### Locating a chosen minimum direct gap among films that contain carbon

The task is to find, among 17 films that contain carbon, one whose minimum direct gap is 5.72 eV within 0.20 eV. Candidates are calculated one by one with r2SCAN, using the unnamed code.

Each candidate has a mean nearest-neighbour distance known from earlier calculations. These values appear in the following table.

| candidate | crystal structure | film | mean nearest-neighbour distance (Å) |
|---|---|---|---|
| SiC(100) | C2/m | 14.9 Å | 1.732 |
| Si6GeC(11-20) | R3m | 3.7 Å | 2.098 |
| Mg2C(111) | antifluorite | 9.4 Å | 2.345 |
| LaBC(100) | I4mm | 8.0 Å | 1.834 |
| CsCSN(100) | Pnma | 12.3 Å | 1.789 |
| Sc2SeC(11-20) | R3m | 5.7 Å | 2.198 |
| GeSn2C(100) | Pmn2_1 | 7.8 Å | 2.270 |
| HfSi4C5(100) | I-4 | 7.1 Å | 1.853 |
| Si2Ge3C(100) | Imm2 | 9.1 Å | 2.052 |
| MgCN2(11-20) | P6_3/mmc | 6.5 Å | 1.439 |
| GeSn5C4(11-20) | R3m | 7.5 Å | 2.186 |
| CO2(100) | P4_12_12 | 8.0 Å | 1.300 |
| RbSrCO3F(11-20) | P-6m2 | 7.9 Å | 1.841 |
| In2CO(11-20) | P3m1 | 3.7 Å | 2.087 |
| Si7C(010) | Cm | 3.6 Å | 2.030 |
| Al2CS(11-20) | R3m | 6.9 Å | 1.987 |
| SnGeSiC(11-20) | R3m | 3.8 Å | 1.997 |

In the search that follows, one guide is the trend seen earlier for films that contain carbon: where the mean nearest-neighbour distance is larger, the minimum direct gap is mostly smaller.

The search starts with MgCN2(11-20). Its minimum direct gap is 3.94 eV. With the last value too low, CO2(100) is taken next, as its mean nearest-neighbour distance (1.300 Å) is smaller. The calculation yields 5.59 eV. With this result inside the tolerance, the search among the crystals stops here.